# Finding the right shear modulus among crystals of space group Fm-3m

The task is to find, among 10 crystals of space group Fm-3m, one with a shear modulus of 74.78 GPa, give or take 3.00 GPa. Candidates are calculated one by one with SevenNet-l3i5 in SevenNet. Previous calculations supply the mean nearest-neighbour distance of all the candidates, gathered in the table below.

<table>
<tr><th>candidate</th><th>mean nearest-neighbour distance (Å)</th></tr>
<tr><td>K2TaBiO6</td><td>2.192</td></tr>
<tr><td>LaLuAl2O6</td><td>2.029</td></tr>
<tr><td>Ba2ScHfO6</td><td>2.270</td></tr>
<tr><td>Sc6In2CN</td><td>2.427</td></tr>
<tr><td>Ti2GeSnO6</td><td>2.119</td></tr>
<tr><td>Y6Al2O</td><td>2.580</td></tr>
<tr><td>Ba2ZnWO6</td><td>2.175</td></tr>
<tr><td>HfTiPb2O6</td><td>2.169</td></tr>
<tr><td>K2WCl6</td><td>2.652</td></tr>
<tr><td>BaSrHf2O6</td><td>2.259</td></tr>
</table>

Earlier results for crystals of space group Fm-3m show that those with a larger mean nearest-neighbour distance mostly have a lower shear modulus, which helps to guide the choice.

We start with LaLuAl2O6, which gives 118.67 GPa. The last result is too high. Going to a larger mean nearest-neighbour distance means Ba2ScHfO6, with 2.270 Å, and its result is 68.33 GPa. From the last two results, the linear estimate is a mean nearest-neighbour distance of about 2.239 Å. BaSrHf2O6 comes nearest among those not yet tried, with 2.259 Å, and gives 97.89 GPa. That brings the search to a close, empty-handed. Both the rule used to pick candidates and the results in hand indicate that the crystal sought would have a mean nearest-neighbour distance in the range from 2.259 Å to 2.270 Å. There is, though, no candidate yet to be tried within that range. Across all three runs, the nearest figure was 68.33 GPa, for Ba2ScHfO6.